The task is to find, among 9 crystals of two elements, a crystal with a density of 5.615 g/cm³, within 0.300 g/cm³. Candidates are calculated one after another with PBEsol in GPAW.

The candidates and their known mean atomic mass are as follows.

| candidate | structure | mean atomic mass (u) |
|---|---|---|
| SiGe | P6_3/mmc | 50 |
| Cd3P2 | Pn-3m | 80 |
| Ca3Au8 | Im-3m | 154 |
| CuTe | P6_3/mmc | 96 |
| PtGe2 | Pnnm | 113 |
| AlCu | P3m1 | 45 |
| GaAg | CsCl type | 89 |
| VBe12 | I4/mmm | 12 |
| CuCl | wurtzite | 49 |

Among crystals of two elements, a higher mean atomic mass has mostly been found together with a higher density in earlier results. The search makes use of this.

Starting with SiGe, the density is found to be 3.908 g/cm³.

Since the value lies below the target, GaAg follows, with its higher mean atomic mass of 89 u. It yields 8.745 g/cm³.

Too high. We move to a lower mean atomic mass and take Cd3P2, whose mean atomic mass is 80 u. The result is 5.749 g/cm³.

This agrees with the target of 5.615 g/cm³ within the tolerance, which identifies the crystal sought after three runs.